# Searching point defects in crystals that contain oxygen for a target change in volume per atom

Among 9 point defects in crystals that contain oxygen, we want one whose change in volume per atom comes to 3.36 %, within 0.50 %. Calculations run one candidate at a time with HSE06 in the unnamed plane-wave code. Earlier calculations give the distance to the site's neighbours of each candidate, listed below.

| candidate | crystal structure | defect | mean distance to neighbours (Å) |
|---|---|---|---|
| LaCO | C2/m | Y-doped, cell of 24 atoms | 2.3079 |
| TaBiO4 | P-1 | Zr-doped, cell of 24 atoms | 2.1009 |
| Ta2O5 | Pmmn | 6.25% V | 1.9173 |
| CaGe2O5 | P-1 | 3.33% Se | 2.3418 |
| CaMoO4 | I4_1/a | Se-doped, cell of 24 atoms | 2.2955 |
| SrSnO3 | Imma | 4.17% S | 2.3663 |
| LiO | P6_3/mmc | Be-doped, cell of 32 atoms | 1.8834 |
| LaGaO3 | R-3c | 16.7% P | 2.5375 |
| TiO2 | I4_1/amd | Cu-doped, cell of 54 atoms | 1.9144 |

For point defects in crystals that contain oxygen, earlier calculations suggest that the distance to the site's neighbours and the change in volume per atom tend to rise together: a larger distance to the site's neighbours mostly means a larger change in volume per atom. That guides which candidate to try.

To start, we calculate Y-doped LaCO and get −2.34 %. Too low a value calls for a larger distance to the site's neighbours. The candidate LaGaO3 with 16.7% P, with 2.5375 Å, is calculated next and gives 27.40 %. Following a straight line through the two latest results, we aim for a distance to the site's neighbours of about 2.3519 Å. That points to CaGe2O5 with 3.33% Se (2.3418 Å), which gives 3.06 %. This crystal meets the requirement, which finishes the search after three runs.